Here we look for a biaxial strain in the (001) plane that brings the minimum direct gap of CdTe (zinc blende) to 0.538 eV. The tolerance is 0.010 eV. The runs use PW91 in FLEUR MaX-R8.1. Before these calculations, the structures had been relaxed with PBEsol. The calculations can be done at 0, +1.2, +2.4 and +3.6 %. No other settings are available.

We start at 0 %. The result is 0.696 eV. The first run sat at one end of the settings, and the value was too high. There is nowhere to go but the other way. So the next run uses +2.4 %, which gives 0.536 eV. That is within the tolerance, so the search stops here.